Among 13 crystals of space group P-43m, one with an effective hole mass of 0.60 mₑ, within 0.04 mₑ, was sought. The effective hole mass was calculated for one candidate at a time with VASP 6.6.1 at the r2SCAN level.

From earlier calculations, the following values of minimum direct gap are available for the candidates.

| candidate | minimum direct gap (eV) |
|---|---|
| NaSrIn3P4 | 0.64 |
| Y2Mg3As4 | 2.02 |
| Y2Mg3Bi4 | 1.68 |
| Al4SbAs3 | 1.08 |
| Ga4As3P | 1.25 |
| MgBe3Te4 | 2.52 |
| Y2Mg3P4 | 2.06 |
| Y2Mg3Sb4 | 1.75 |
| VCu3Se4 | 1.35 |
| Li4SO | 3.55 |
| Mg3CdTe4 | 2.40 |
| Na3SrYSe4 | 3.14 |
| Na3CaYSe4 | 3.29 |

The selection is guided by earlier results for crystals of space group P-43m, in which a larger minimum direct gap mostly went with a larger effective hole mass.

1. A first calculation for Na3CaYSe4 gave 1.23 mₑ.
2. Since the last result was too high, a candidate with a smaller minimum direct gap was taken. For Y2Mg3As4 (2.02 eV), 0.52 mₑ was obtained.
3. Drawing a straight line through the previous two results pointed to a minimum direct gap of about 2.16 eV. Among those left, Y2Mg3P4 (2.06 eV) was closest. Its result was 0.59 mₑ.

This crystal is therefore the one that was sought, and the search is ended.